A target elastic constant C44 among crystals of space group I4/mmm

The task is to find, among 10 crystals of space group I4/mmm, one whose elastic constant C44 is 109.96 GPa, within 4.00 GPa. Candidates are calculated one after another with PET-OMat-S in UPET. The candidates and their volume per atom, as found in earlier calculations, are these:

```
candidate  volume per atom (Å³)
LaMnBiAs                  25.06
Zr7HfN8                   12.07
HfTi6N7                    9.99
ZrAl3                     17.45
Co3Pd2Pt2                 13.57
Ni2Cu2Ir                  12.08
BaMg4                     31.94
TiGa5Cu2                  14.85
Co2Ag                     13.26
InCuAu2                   17.41
```

The choice is guided by earlier results for crystals of space group I4/mmm, where a larger volume per atom mostly went along with a lower elastic constant C44.

First up is InCuAu2, which gives 22.40 GPa.

The result is below the target, which points to a crystal with a smaller volume per atom. For HfTi6N7, with a volume per atom of 9.99 Å³, the value obtained is 128.27 GPa.

A linear estimate based on the last two results gives a volume per atom of about 11.27 Å³. The closest remaining candidate, Zr7HfN8 with 12.07 Å³, gives 101.20 GPa.

The search ends here without a match. Going by the results so far and the rule that guided the search, the crystal we want should have a volume per atom between 9.99 Å³ and 12.07 Å³, but none of the untried candidates falls in that range. The closest result came from Zr7HfN8, at 101.20 GPa.